The aim is to find the biaxial strain in the (0001) plane for which ZrMoN2 (P-3m1) has a density of 8.15 g/cm³, with a tolerance of 0.01 g/cm³. Each run is a calculation with PBEsol in GPAW. Results can be looked up for the settings 0, +0.5, +1 and +1.5 %, but not for any intermediate setting.

We start at +1.5 %, which gives 8.10 g/cm³. At this point the result is too low. It is known that stretching a crystal usually lowers its density. The search therefore continues with +1 %, and the value becomes 8.15 g/cm³. The result lies within the tolerance, and no further runs are needed.